### Finding a wanted minimum direct gap among sheets that contain tin

Which of 9 sheets that contain tin has a minimum direct gap of 1.474 eV, within 0.020 eV? You calculate the minimum direct gap for one candidate at a time with r2SCAN in GPAW 26.7.0. Earlier calculations give the mean nearest-neighbour distance for every candidate. We collect these values in the following table.

```
candidate     mean nearest-neighbour distance (Å)
Sc2Sn2S5                                     2.69
GeSnTeSe                                     2.68
Pt2SnS6                                      2.41
ZrSn2Se3S3                                   2.59
ZnSnTe2                                      2.71
Pt2SnTe3SeS2                                 2.53
Pt2SnSe6                                     2.53
SnPbTeSe                                     2.83
Pt2SnTe6                                     2.71
```

Among sheets that contain tin, those with a larger mean nearest-neighbour distance mostly have a smaller minimum direct gap in earlier results, and this guides our choice.

The first candidate is Pt2SnTe6, and its minimum direct gap comes out as 0.907 eV.

Too low, so you choose Pt2SnTe3SeS2, whose mean nearest-neighbour distance is smaller at 2.53 Å. The calculation gives 1.480 eV.

That matches the target of 1.474 eV, and the search ends after two runs.